Screening crystals of space group P3m1 by transverse speed of sound

To find a transverse speed of sound of 4.21 km/s, within 0.10 km/s, among 11 crystals of space group P3m1, we evaluate the candidates one at a time with PET-MAD-S 1.6 in UPET. The following table reports the mean nearest-neighbour distance of each candidate as known from earlier calculations.

| candidate | mean nearest-neighbour distance (Å) |
|---|---|
| Al3Cu4Ag3 | 2.6265 |
| CdSiAs2 | 2.4066 |
| CuAg2Sn | 2.7470 |
| Pb3TeSeS | 3.0816 |
| Al6SbAs3N2 | 2.1898 |
| BeHgS2 | 2.2044 |
| MgCdHgS3 | 2.5036 |
| AlGa2AsN2 | 2.0035 |
| CaAlAs | 2.6953 |
| ScAl2InN4 | 1.9617 |
| Sc3Al3Ga2N8 | 1.9480 |

Earlier results for crystals of space group P3m1 show that those with a larger mean nearest-neighbour distance mostly have a lower transverse speed of sound, and this guides the choice of the next candidate.

The first candidate is Pb3TeSeS, and its transverse speed of sound is 1.73 km/s. The result falls short of the target. We turn to a crystal with a smaller mean nearest-neighbour distance, Al6SbAs3N2 with 2.1898 Å, and obtain 2.80 km/s. That is too low, so the next candidate has a smaller mean nearest-neighbour distance: ScAl2InN4, at 1.9617 Å. It gives 4.14 km/s. With 4.14 km/s, ScAl2InN4 meets the target after three runs.